Among 11 crystals of space group Immm that contain nickel, one with a degree of spin polarisation near the Fermi level of 49.9 % (tolerance 3.0 %) is sought. Each candidate is calculated in turn at the PBE level in VASP. Candidates and their known mean atomic masses:

```
candidate  mean atomic mass (u)
Ni2Cu3                    61.60
Mn2Ni3                    57.19
Ni2Pt                    104.16
Fe3Ni2                    56.98
Fe2Ni5                    57.88
Sr3Ni2O5                  46.02
Ni2Pd                     74.60
Fe2Ni3                    57.55
Ni5Pd2                    72.33
Ni4Pd                     68.24
Ca2Ni3O5                  33.62
```

Earlier results for crystals of space group Immm that contain nickel show that those with a higher mean atomic mass mostly have a higher degree of spin polarisation near the Fermi level. This guides the choice of candidates.

The first candidate is Mn2Ni3. Its degree of spin polarisation near the Fermi level comes out as 1.8 %. Since the value is below the target, Ni2Pd is chosen next for its higher mean atomic mass of 74.60 u. It yields 81.9 %. From a straight line through the two most recent results, the target lies at a mean atomic mass of about 67.64 u. The next run is therefore Ni4Pd (mean atomic mass 68.24 u), giving 80.0 %. The result exceeds the target. The next candidate has a lower mean atomic mass: Fe2Ni3 (57.55 u), which gives 62.9 %. Search status: closed, no match. Expected mean atomic mass of the wanted crystal: 57.19 u to 57.55 u, as inferred from the completed runs and the search rule. Untried candidates in this interval: none. Closest result: Fe2Ni3, with 62.9 %.